**Selection of a crystal with a prescribed formation energy from crystals that contain tungsten**

This record addresses the following question: which of 12 crystals that contain tungsten has a formation energy of -0.61 eV/atom, within 0.09 eV/atom? The formation energy is calculated for one candidate at a time with PBEsol in VASP. Listed below is the mean atomic mass of each candidate, which is known beforehand.

```
candidate  structure  mean atomic mass (u)
TiAlPtW         P4mm                   113
ReWTeO9         P3m1                    53
VW2MoO10          Cm                    48
TaWAs4          Cmmm                   111
Nb5W3           Cmm2                   127
CoNiW4          R-3m                   142
W5Si2Ge         Ima2                   131
TaW2N3          Amm2                    98
Ba2PdWO6       Fm-3m                    66
W2SiGeO8        Pmmm                    50
V3WSi2          Fmm2                    65
NbWMo2          C2/m                   117
```

For crystals that contain tungsten, earlier results indicate that mean atomic mass and formation energy mostly rise together. Candidates with a higher mean atomic mass are therefore expected to have a higher formation energy.

The search starts with Ba2PdWO6, which gives -2.25 eV/atom.

This result is too low. A crystal with a higher mean atomic mass is therefore next. This is Nb5W3, with a mean atomic mass of 127 u. It gives -0.03 eV/atom.

A straight line through the last two results puts the target at a mean atomic mass of about 111 u. Of the remaining candidates, TaWAs4 comes nearest (111 u) and gives -0.06 eV/atom.

As the result exceeds the target, the next candidate should have a lower mean atomic mass. TaW2N3, with 98 u, yields -0.65 eV/atom.

As the result falls within the tolerance, this crystal is the one the search was for.